So we have 10 crystals with the zinc-blende structure to pick from. Target band gap: 1.75 eV, tolerance 0.07 eV. Calculations are rSCAN in VASP, one crystal at a time. First, the formation energy of each candidate. These come from earlier calculations.

```
candidate,formation energy (eV/atom)
SiC,-0.36
SiGe,0.02
MgSe,-1.47
GaSb,-0.24
PdTe,-0.16
InSb,-0.24
GaAs,-0.46
ZnTe,-0.56
ZnSe,-0.84
AlSb,-0.27
```

We look at earlier results for crystals with the zinc-blende structure. Those with a higher formation energy mostly show a smaller band gap. So we choose with that in mind.

The first run is AlSb, and it gives 1.48 eV. The value is too low, so we move to a lower formation energy. We take GaAs (−0.46 eV/atom) and get 0.92 eV. With GaAs we drifted away from the target. So there's more to it than the formation energy. Let's continue. Since the result is below the target, the next candidate was ZnSe, with a lower formation energy of −0.84 eV/atom. This gave 1.84 eV. Above target. Next is ZnTe, whose formation energy is higher, at −0.56 eV/atom. We get 1.74 eV. So this is the crystal we were looking for.